**Screening crystals that contain silicon by Debye temperature**

We searched 11 crystals that contain silicon for one with a Debye temperature of 922.5 K, within 20.0 K, computing the Debye temperature of each candidate in turn with GFN1-xTB in tblite.

Earlier calculations provide the volume per atom for the candidates, as summarised in the table.

| candidate | structure | volume per atom (Å³) |
|---|---|---|
| Si5Sn | Imm2 | 23.26 |
| Si2Sn | I4_1/amd | 25.01 |
| Si2Ge2Sn | Cm | 24.64 |
| Si6Ge7Sn | R3 | 23.64 |
| Si4SnC5 | I-4 | 11.59 |
| Si2CN4 | P2_1/m | 9.35 |
| Si3Ge4Sn | P-43m | 24.07 |
| Si4SnC5 | Cm | 11.60 |
| SiGe | P-6m2 | 23.18 |
| Si5Sn | I-4m2 | 23.39 |
| Si7Sn3 | R3m | 24.97 |

The choice is guided by earlier results for crystals that contain silicon, in which a larger volume per atom mostly came with a lower Debye temperature.

We started with Si5Sn (I-4m2), which gives 399.2 K. As this falls short of the target, we moved to Si4SnC5 (I-4), a crystal with a smaller volume per atom (11.59 Å³), which gives 783.6 K. This is too low, so we turned to a crystal with a smaller volume per atom: Si2CN4, whose volume per atom is 9.35 Å³, gives 932.2 K. This lies within the tolerance around the target of 922.5 K, so this crystal is the one sought, found after three runs.